We are looking for an effective hole mass of 0.44 mₑ, within 0.04 mₑ, among 13 crystals with the zinc-blende structure. The effective hole mass is calculated for one crystal at a time, with PBE in Quantum ESPRESSO 7.5.

Here is the band gap of each candidate, taken from earlier calculations.

| candidate | band gap (eV) |
|---|---|
| BeS | 3.15 |
| SiC | 1.38 |
| BAs | 1.21 |
| MgTe | 2.33 |
| AlSb | 1.23 |
| AlP | 1.63 |
| ZnS | 2.01 |
| TlI | 2.65 |
| AlN | 3.31 |
| BN | 4.47 |
| GaN | 1.57 |
| TlCl | 3.25 |
| AgBr | 1.13 |

Earlier results for crystals with the zinc-blende structure show that those with a larger band gap mostly have a larger effective hole mass. We use this to guide the choice.

We start with GaN, which gives 0.34 mₑ.

Being below the target, the result points to a larger band gap. For AlP (band gap 1.63 eV), the calculation gave 0.35 mₑ.

This is too low, so a crystal with a larger band gap is chosen next: ZnS, with a band gap of 2.01 eV. It gives 0.36 mₑ.

Since the result is too low, MgTe comes next. Its band gap of 2.33 eV is larger. The calculation gives 0.42 mₑ.

This is within the tolerance. The answer is MgTe, with 0.42 mₑ, found after four runs.